The workflow varies the share of P replaced by As for CaHgP (P-62m). It stops when the calculated mean nearest-neighbour distance is within 0.004 Å of 2.956 Å. All runs use PBE in VASP 6.6.1. The available settings are limited to 0, 33.3, 66.7 and 100 %.

The first run is at 100 %. It gives 2.997 Å.

With 33.3 %, the second run gives 2.957 Å. It is chosen because the first run, made at the end of the range, gave a value that is too high. Only one side of the range was left to search.

The target of 2.956 Å is reached within the tolerance. The search stops after two runs.